# Screening crystals of three elements for a given band gap

The aim of this search is a band gap of 1.661 eV within 0.100 eV among 14 crystals of three elements. The band gap of each candidate was calculated individually with AM05 in SIESTA. The crystal structures had been relaxed with LDA before these calculations. Each candidate's mean atomic mass is known in advance, as shown in the table below.

| candidate | mean atomic mass (u) |
|---|---|
| CoRu3Si8 (Pm-3m) | 49 |
| Ta3SiGe2 (P-3m1) | 119 |
| Fe3RuC4 (R3) | 40 |
| Ga3Sb2As (I-4m2) | 88 |
| Be5CdO6 (Cm) | 21 |
| Rb3TaO8 (I-42m) | 47 |
| MgZnO2 (R3m) | 30 |
| Si3SnO8 (C2/m) | 28 |
| Fe7CuC2 (P4/mmm) | 48 |
| GaAlAs2 (Cm) | 62 |
| Ta3SiB2 (P-3m1) | 99 |
| NiPdSi2 (Pmn2_1) | 55 |
| ZnBe5O6 (Cm) | 17 |
| Al3As2P (P3m1) | 44 |

Earlier results for crystals of three elements show that those with a higher mean atomic mass mostly have a smaller band gap. I used this to guide the choice of the next candidate. Starting with Fe7CuC2, I obtain 0.000 eV. To raise the result, I turned to ZnBe5O6, which has a lower mean atomic mass of 17 u. Its result is 4.640 eV. The last two results, joined by a straight line, point to a mean atomic mass of about 37 u. Among those left, Fe3RuC4 is closest, at 40 u. It yields 0.208 eV. Linearly, the last two results suggest a mean atomic mass of roughly 32 u. The nearest remaining candidate, MgZnO2 (30 u), gives 1.705 eV. With this result, the crystal meets the target value 1.661 eV, and no further candidates were needed.